Finding the biaxial strain in the (0001) plane at which the volume per atom of Ni3Pd3Si2Ge (P-6) is 12.678 Å³, within 0.009 Å³, took several PBEsol calculations in VASP 6.6.1, which I describe below. Bear in mind that the calculations can be set up at 0, +0.8, +1.6 and +2.4 % and at no other settings.

The first setting was +0.8 %, with a result of 12.656 Å³.

Since the value was too low and stretching a crystal usually gives it more volume, the sensible next step was +2.4 %. It gave 12.738 Å³.

The last two runs, joined by a straight line, point to about +1.23 %. I ran the nearest setting available, +1.6 %, which came out at 12.703 Å³.

No setting reached the target in the end. +0.8 % and +1.6 % are neighbours among the available settings, and 12.678 Å³ lies between their results, yet neither result falls within the tolerance. The closer of the two is +0.8 %, with 12.656 Å³, and a straight line between them reaches the target at about +1.17 %.

Here are all the runs I just described, in the order I made them:

| strain (%) | volume per atom (Å³) |
|---|---|
| 0.8 | 12.656 |
| 2.4 | 12.738 |
| 1.6 | 12.703 |